Finding the thickness of a film with (010) faces that gives InSe (Pnnm) a target mean nearest-neighbour distance

For InSe (Pnnm), we search for the thickness of a film with (010) faces that gives a mean nearest-neighbour distance of 2.6780 Å within 0.0040 Å, using PBEsol in VASP. Runs exist only at the following settings: 5.5, 11.1, 16.6 and 22.1 Å.

We start at 5.5 Å and obtain 2.7645 Å.

A value that is too high at the outermost setting leaves only one direction open. The search therefore tries 16.6 Å next and obtains 2.6904 Å.

The last step goes the right way but not far enough, so the next run moves on to 22.1 Å. It gives 2.6789 Å.

That matches the target of 2.6780 Å within the tolerance, and the search ends after three runs.